Goal: a mean nearest-neighbour distance of 2.1040 Å (tolerance 0.0100 Å) among 9 crystals that contain oxygen. Method: PBE in GPAW, one candidate per run. Below, each candidate is shown with its mean atomic mass, known in advance.

| candidate | mean atomic mass (u) |
|---|---|
| NaHO (Cmcm) | 13.3 |
| MgO2 (I4_1/amd) | 18.8 |
| MgZn4O8 (F-43m) | 31.8 |
| FePbCO2 (P4/mmm) | 61.4 |
| WMoO6 (P2_1/m) | 47.0 |
| ZnCdSn2O6 (R3) | 51.1 |
| MoTe2O9 (Cmmm) | 41.3 |
| Ti2O3 (Pnma) | 28.7 |
| Ce2TeO2 (I4/mmm) | 88.0 |

I guide the choice by a trend seen in earlier results for crystals that contain oxygen: those with a higher mean atomic mass mostly have a larger mean nearest-neighbour distance.

I started with ZnCdSn2O6 and obtained 2.0821 Å.

Since the value falls short of the target, I took FePbCO2, whose mean atomic mass is higher at 61.4 u. The result was 2.1006 Å.

This crystal is the one I was looking for.